# Determination of the biaxial strain in its plane at which ZrHfSe2S2 (single layer) attains a target minimum direct gap

The aim was to find the biaxial strain in its plane for which the minimum direct gap of ZrHfSe2S2 (single layer) equals 0.532 eV to within 0.020 eV. To this end, PBE calculations were run with VASP 6.6.1. Calculations can be performed only at the following settings: -1.5, -0.75, 0, +0.75 and +1.5 %.

Initially, 0 % was used, and 0.719 eV was obtained. The first value lies above the target. To establish which way to proceed, a second run was carried out at +1.5 %. The result was 0.887 eV. Drawing a straight line through the last two points yields about -1.67 % for the target. The next run was therefore performed at -1.5 %, giving 0.530 eV. The tolerance is met, and the search is concluded with three runs in total.